Problem: find the biaxial strain in the (001) plane at which the strain normal to the plane of EuNi2As2 (I4/mmm) reaches 1.90 % within 0.20 %. The strain normal to the plane is calculated with PBE in VASP. Calculations are available only at the following settings: -1.6, -0.8, +0.8 and +1.6 %.

The search begins at +1.6 %, where the value obtained is -1.61 %. The setting +0.8 % is chosen next, since the value so far is too low and a crystal that is stretched in a plane usually gets thinner across it. The calculation at +0.8 % gives -0.88 %. The linear estimate based on the last two runs is -2.25 %. At -1.6 %, the nearest setting available, the result is 1.90 %. The tolerance is met, and no further runs are needed. The search took three runs.